## The pressure that gives Pd4SiGe3 (P2_1/m) a chosen lattice parameter b

This entry records a search for the pressure at which Pd4SiGe3 (P2_1/m) attains a lattice parameter b of 3.450 Å to within 0.005 Å, using r2SCAN in the unnamed code. For this question the available runs cover 0, 3, 6, 9 and 12 GPa only.

At 0 GPa, the starting point, the calculation yields 3.520 Å. So far the result is too high. It is known that pressure usually shortens the lattice parameters, so 6 GPa is the natural next step, and it gives 3.460 Å.

That moved toward the target without reaching it. Going further, to 9 GPa, gives 3.433 Å. This search does not end in a match. The results for the neighbouring settings 6 GPa and 9 GPa lie on either side of the target of 3.450 Å, each outside the tolerance. The nearer is 6 GPa at 3.460 Å. By linear interpolation, the target corresponds to about 7.1 GPa.